# Setting the biaxial strain in the (0001) plane to reach a chosen volume per atom in CsMgCl3 (P6_3/mmc)

We want to find the biaxial strain in the (0001) plane at which the volume per atom of CsMgCl3 (P6_3/mmc) reaches 29.86 Å³, within 0.05 Å³. We answer this with calculations using PBE in SIESTA. The runs are limited to -0.5, 0, +0.5 and +1 %.

The first result, at -0.5 %, is 29.48 Å³. It is known that stretching a crystal usually gives it more volume. The current value is too low, so the next setting was 0 %. This run gave 29.76 Å³. The last change was in the right direction. It was not enough, so we go on to +1 %. This gives 30.30 Å³. The results at 0 % and +1 % are on either side of the target. We try +0.5 %, which lies between them. This gives 30.03 Å³. The search ends without a match. The target is 29.86 Å³. The results for 0 % and +0.5 % lie on either side of it, but neither is close enough. The best is 0 %, which gave 29.76 Å³. Linear interpolation puts the target at about +0.19 %.